This search looks among 15 crystals of space group I-4m2 for a band gap of 2.259 eV within 0.200 eV. Each candidate is calculated in turn with HSEsol in VASP. These results rest on structures relaxed earlier with PBEsol.

Below, each candidate is listed with its known mean atomic mass.

```
candidate,mean atomic mass (u)
ZrBN2Cl,33
Si3GeSn2,66
Si9Ge,33
Al5SbAs4,56
AlSb,74
ScTaSi2O8,34
GeSb2S4,63
Al3Sb2As,67
ZnHg2Te3,142
ScGeSbS4,53
ZrHfSi2O8,38
TiBN2Cl,24
ScPbSe2I,107
PbSb2Te4,137
Si9Sn,37
```

For crystals of space group I-4m2, earlier results indicate that band gap mostly falls where mean atomic mass is higher. The search uses this to pick candidates. For the first candidate, ScGeSbS4, the band gap comes out at 0.311 eV. Since the result is too low, TiBN2Cl is chosen next for its lower mean atomic mass of 24 u, and it gives 2.350 eV. This crystal is the one that was looked for, and the search ends here.